The question is at which share of Ge replaced by Si the formation energy of GeO2 (Pbcn) reaches -2.7450 eV/atom, within 0.0500 eV/atom. We answer it with PBEsol calculations in VASP 6.6.1. For this question, only the settings 0, 25, 50, 75 and 100 % are open to us in the runs.

The first run, at 25 %, gives -1.9989 eV/atom.
Too high. To learn the direction, we make a second run at 75 %, which yields -2.5047 eV/atom.
The last two runs, joined by a straight line, point to roughly 99 %. At 100 %, the nearest setting available, the result is -2.7709 eV/atom.
With this, the target of -2.7450 eV/atom is met within the tolerance, and the search stops.